Target: a Fermi velocity of 6.1 ×10⁵ m/s for Ta (bcc), within 0.1 ×10⁵ m/s. The setting varied is pressure, and each run uses WC in FLEUR. All structures were relaxed with PBEsol before these calculations. Only the following settings can be calculated: 0, 4, 8, 12 and 16 GPa.

A first run at 8 GPa yields 6.4 ×10⁵ m/s. The value is too high. With only one run the direction is unknown, so a second run follows at 16 GPa, giving 6.6 ×10⁵ m/s. A linear estimate from the last two runs puts the target near -4.0 GPa. The closest setting available, 0 GPa, gives 6.1 ×10⁵ m/s. That is close enough to 6.1 ×10⁵ m/s, and the search finishes here.